Which of the 11 crystals that contain hafnium has a density of 11.40 g/cm³, to within 0.20 g/cm³? Calculations with PBEsol in VASP 6.6.1 answer this, taking one candidate at a time.

The mean atomic mass of each candidate is already known and is listed below.

```
candidate,structure,mean atomic mass (u)
HfTaVC2,R3m,87
HfNiPb5,P4/mmm,182
Zr3Hf3AlSn,R-3,119
Hf4ZnSn,C2/m,150
HfNb3C4,Pm-3m,63
Hf3Co3SiGe2,P-62m,98
HfSn,CsCl type,149
ZrHfSiGe,Pmmm,93
HfNbSi,Ima2,100
Zr3HfS8,I-42m,59
HfS2,Fd-3m,81
```

Rule from earlier results, limited to crystals that contain hafnium: a higher mean atomic mass mostly goes with a higher density. This rule guides the choice.

Run 1: Zr3Hf3AlSn, 9.54 g/cm³.

Too low. Next: HfSn, with a higher mean atomic mass (149 u). Result: 11.53 g/cm³.

The tolerance is met, and this crystal is the one looked for. The search took two runs.